# Matching a set mean nearest-neighbour distance among crystals of space group P3m1 that contain carbon

Which of 12 crystals of space group P3m1 that contain carbon has a mean nearest-neighbour distance of 2.231 Å, within 0.010 Å? The mean nearest-neighbour distance is calculated with PET-OMat-S in UPET, one candidate at a time. The table gives the known mean atomic mass for every candidate.

```
candidate    mean atomic mass (u)
SiC5                           15
NbSi5Ge3C3                     41
Si3SnC2                        38
Nb3WMo2C3                      77
Ti2WSiC4                       44
TiVC                           37
ZrV2CN2                        39
ZnSiCS                         34
Ta3Nb5C8                       69
Ta3Al2Mo3C4                    78
HfSi2Ge2C                      65
Ge5C3                          50
```

Earlier results for crystals of space group P3m1 that contain carbon show that those with a higher mean atomic mass mostly have a larger mean nearest-neighbour distance. This guides the choice here.

Calculated first, Ge5C3 has a mean nearest-neighbour distance of 2.016 Å. Too low. Next comes Ta3Al2Mo3C4, with a higher mean atomic mass of 78 u, giving 2.263 Å. On a straight line through the last two points, the target lies near a mean atomic mass of 74 u. Nb3WMo2C3 (77 u) is nearest and yields 2.156 Å. No match found. The expected mean atomic mass runs from 77 u to 78 u, based on the results so far and the search rule. No untried candidate lies in this interval. The nearest result was that of Ta3Al2Mo3C4, at 2.263 Å.